### Adjusting thickness of a film with (110) faces to reach a target band gap in AlAs (zinc blende)

Calculations with PBE+D3 in CP2K 2026.2 are used to find at which thickness of a film with (110) faces the band gap of AlAs (zinc blende) equals 1.00 eV, within 0.03 eV. The geometries come from an earlier relaxation with PBE. Calculations are available only at 6.1, 10.1, 14.2 and 18.2 Å.

The first run, at 10.1 Å, gives 0.82 eV. The result lies below the target. Since one run cannot show the direction, a second one is made at 6.1 Å. It yields 0.31 eV. That moved away from the target. The next run therefore goes to the other side, at 14.2 Å, and gives 0.88 eV. The value came closer but not close enough, so the search continues further, at 18.2 Å. It gives 0.98 eV. Since the value is now within the tolerance, no further runs are needed. The search took four runs in all.